The goal is to find which of 11 crystals of four elements has a maximum zone-centre phonon frequency without LO shift of 953.67 cm⁻¹, within 30.00 cm⁻¹. The maximum zone-centre phonon frequency without LO shift is calculated with PBEsol in the unnamed code, one candidate at a time.

Earlier calculations provide the mean nearest-neighbour distance of all candidates. These values are listed below.

| candidate | structure | mean nearest-neighbour distance (Å) |
|---|---|---|
| La2AlInO6 | R-3 | 2.0283 |
| Nb6AlSiC4 | P-6m2 | 2.2814 |
| Cs2LiYCl6 | Fm-3m | 2.7927 |
| Al3Ga2InP6 | P3m1 | 2.3790 |
| Li2VAlO4 | Pmmn | 1.8662 |
| TiCdCu2S4 | I-42m | 2.3058 |
| YAlAsN | P3m1 | 2.1170 |
| CuGeSN | P6_3mc | 1.8306 |
| Ta2NbPO10 | Pmm2 | 1.8022 |
| Zn2CdWO6 | Imm2 | 1.9282 |
| HfZnSi2O7 | C2 | 1.7037 |

Among crystals of four elements, a larger mean nearest-neighbour distance mostly goes with a lower maximum zone-centre phonon frequency without LO shift. This is known from earlier results. It helps us choose the next candidate.

The search begins with Al3Ga2InP6. Its maximum zone-centre phonon frequency without LO shift is 457.89 cm⁻¹. The result falls short of the target. The next crystal needs a smaller mean nearest-neighbour distance. Ta2NbPO10 fits this with 1.8022 Å. Its result is 970.32 cm⁻¹. Ta2NbPO10 gives 970.32 cm⁻¹, which is close enough to 953.67 cm⁻¹. The whole search used two runs.